### Matching a wanted maximum zone-centre phonon frequency without LO shift within a set of crystals of space group P4/mmm

The task is to find, among 12 crystals of space group P4/mmm, one whose maximum zone-centre phonon frequency without LO shift is 114.3 cm⁻¹, within 20.0 cm⁻¹. Candidates are calculated one after another with PET-OMat-S in UPET.

Earlier calculations give the following values of volume per atom for the candidates:

```
candidate   volume per atom (Å³)
FeAgPd6                    15.27
NdSn2Pb                    28.34
NiAg2Au4Pt                 16.75
TiAlRh2                    14.35
ZrTi2VN4                   10.22
Cu4As2S                    17.11
GaPb2SbO6                  13.04
Li3Sb                      18.34
Sr2NbSbO6                  14.66
Y2Al5GaN8                  10.59
Hg4TeSe2S                  25.31
Ni2PdRuSi8                 14.41
```

We choose candidates with one rule in mind: in earlier results for crystals of space group P4/mmm, those with a larger volume per atom mostly had a lower maximum zone-centre phonon frequency without LO shift.

Candidate one: TiAlRh2. Result: 358.1 cm⁻¹.

The value is above the target. A larger volume per atom is therefore sought, and Li3Sb (18.34 Å³) is calculated next, giving 374.4 cm⁻¹.

This step, to Li3Sb, went against the expected trend and away from the target. So the volume per atom is only part of the picture, and the search continues. Since the value exceeds the target, Hg4TeSe2S follows, with a larger volume per atom (25.31 Å³) and a result of 190.8 cm⁻¹.

Drawing a straight line through the two latest results gives a volume per atom of about 28.21 Å³. We take NdSn2Pb, at 28.34 Å³ the closest of those left, and get 119.4 cm⁻¹.

This is the crystal we were looking for, so the search ends here.